**Determination of the share of Ti replaced by Zr at which TiN (rock salt) attains a prescribed bulk modulus**

The share of Ti replaced by Zr at which the bulk modulus of TiN (rock salt) attains 285.45 GPa, to within 1.00 GPa, is to be determined. For this purpose, calculations are carried out with PBEsol using VASP 6.6.1. The settings open to calculation are restricted to 0, 25, 50, 75 and 100 %.

The starting point is 100 %, for which 270.29 GPa is found.

A value that is too low was obtained in the first run, which used the end point of the range of settings. The remaining settings all lie on one side of it, and 75 % is taken next. It gives 272.32 GPa.

The target has been approached but not reached, and the next run is accordingly made further on, at 25 %. The result is 285.32 GPa.

The tolerance is thereby met, and no further runs are needed.